For GaAs (zinc blende), the thickness of a film with (110) faces that brings the ionisation energy to 5.109 eV within 0.010 eV was sought through calculations with r2SCAN+D3(BJ)+SOC in the unnamed plane-wave code. The structures used had been relaxed beforehand with PBE. The settings available for the runs are limited to 4.1, 8.1, 12.2 and 16.3 Å.

The search was begun at 12.2 Å, where 5.146 eV was obtained. The result exceeds the target. Since one run cannot indicate the direction, a further run was made at 4.1 Å, which yielded 5.480 eV.

Since the last step led away from the target, the setting was changed to 16.3 Å, on the other side, yielding 5.115 eV. This result is within the tolerance, so the search was concluded.